Which biaxial strain in the (010) plane gives ZrHfTi2Si4 (Pm) a density of 5.96 g/cm³, within 0.01 g/cm³? Calculations with SevenNet-l3i5 in SevenNet settle this. We pick the answer from 0, +0.75, +1.5 and +2.25 %, because those are the only settings we can run.

At 0 %, the first calculation yields 6.06 g/cm³.
With the value too high, we turn to +0.75 %, because stretching a crystal usually lowers its density. This run gives 6.01 g/cm³.
Fitting a straight line to the last two runs puts the target near +1.50 %. We take +1.5 %, the closest setting, which yields 5.96 g/cm³.
That is close enough to the target of 5.96 g/cm³, and the search ends.